Candidates from a set of 11 films that contain nitrogen are calculated one at a time with PBE in VASP, until one shows an ionisation energy of 5.70 eV within 0.10 eV. The structures come from a prior relaxation with PBEsol. Earlier calculations provide the band gap for every candidate, as the following table shows.

| candidate | crystal structure | film | band gap (eV) |
|---|---|---|---|
| Sn3N4(0001) | P6_3/m | 3.4 Å | 1.245 |
| ScIn2N3(110) | – | 11 Å, Sc at the surface | 0.628 |
| Si2N2O(010) | Cmc2_1 | 8.3 Å | 3.023 |
| Sc2AlGa3N6(10-10) | P31m | 14.8 Å | 2.013 |
| SrZnNF(100) | P4/nmm | 3.7 Å | 0.881 |
| AlBN2(100) | Pmn2_1 | 4.2 Å | 2.235 |
| YScN2(110) | P4/mmm | 4.7 Å | 0.352 |
| ScAl2B3N6(11-20) | – | 8 Å, Sc at the surface | 1.804 |
| Al2PN(11-20) | R3m | 5.2 Å | 0.840 |
| AlN(110) | zinc blende | 9.3 Å | 2.595 |
| CdSiN2(11-20) | R3m | 4.7 Å | 0.552 |

For films that contain nitrogen, earlier results link a larger band gap to a higher ionisation energy in most cases, which directs the search.

For CdSiN2(11-20), the first candidate, we obtain an ionisation energy of 5.13 eV.

To bring the value up, we select SrZnNF(100), whose band gap of 0.881 eV is larger, and obtain 2.99 eV.

Here SrZnNF(100) breaks the expected trend, ending further from the target, and band gap therefore cannot decide alone. The search continues. Since the result is too low, the next candidate has a larger band gap. For Si2N2O(010) (3.023 eV), we obtain 6.54 eV.

The last two results place the target at a band gap of about 2.516 eV on a straight line. Nearest among the remaining crystals is AlN(110) (2.595 eV), which gave 5.67 eV.

This crystal therefore matches the target of 5.70 eV, and the search stops after four runs.